The aim is to find, among 11 crystals that contain zinc, a crystal whose minimum optical phonon frequency is 18.3 cm⁻¹ within 4.0 cm⁻¹. Each candidate is calculated in turn with PBEsol in the unnamed code. We list the bulk modulus of the candidates in the table below. The values are taken from earlier calculations.

| candidate | structure | bulk modulus (GPa) |
|---|---|---|
| ZnTe2O5 | Pbcn | 68 |
| Zn2SiGeAs4 | I-4 | 72 |
| Zn3HgSe2S2 | P3m1 | 66 |
| ZnAl4As4Se | R3m | 70 |
| Zn5HgTe5Se | P3m1 | 49 |
| Zn5Cd2Te6S | R3m | 49 |
| ZnCd3HgSe5 | Cm | 54 |
| HfZn3 | Fm-3m | 112 |
| Zn2AlCu5 | I4/mmm | 144 |
| Mg3ZnSe4 | P-43m | 51 |
| ZrZnCu2Se4 | I-4 | 70 |

Earlier results are available for crystals that contain zinc. They show that the minimum optical phonon frequency mostly rises with the bulk modulus, so a higher bulk modulus points to a higher minimum optical phonon frequency. This guides the selection.

For Zn2SiGeAs4, the first candidate, the minimum optical phonon frequency is 69.2 cm⁻¹.

Too high a result calls for a lower bulk modulus. The candidate Zn5Cd2Te6S, at 49 GPa, gives 19.5 cm⁻¹.

The result agrees with the target of 18.3 cm⁻¹ within the tolerance. This crystal is the one looked for.